Among 9 crystals that contain selenium, we look for one with a maximum zone-centre phonon frequency without LO shift of 733.8 cm⁻¹ within 6.0 cm⁻¹. LDA calculations in VASP 6.6.1 handle one candidate after the other.

Each candidate already has a mean nearest-neighbour distance from earlier calculations. The table collects these values.

```
candidate           mean nearest-neighbour distance (Å)
TaSeN (P2_1/c)                                     2.22
Cd3Te2Se (P3m1)                                    2.69
CdHgSeS (P3m1)                                     2.55
Cd2Sn2Se3S (R3m)                                   2.81
MgCd2HgSe4 (I-42m)                                 2.57
K2PtSeS (Pmmm)                                     2.72
MgZnSe2 (R3m)                                      2.45
MgZn2Se3 (P3m1)                                    2.43
ZnCdSeS (R3m)                                      2.38
```

The search draws on a trend from earlier results: crystals that contain selenium with a larger mean nearest-neighbour distance mostly have a lower maximum zone-centre phonon frequency without LO shift.

For Cd3Te2Se, the first candidate, the calculation yields 187.3 cm⁻¹. The result falls short of the target. We pick TaSeN, with a smaller mean nearest-neighbour distance of 2.22 Å, and obtain 735.6 cm⁻¹. With this result inside the tolerance, the search is complete.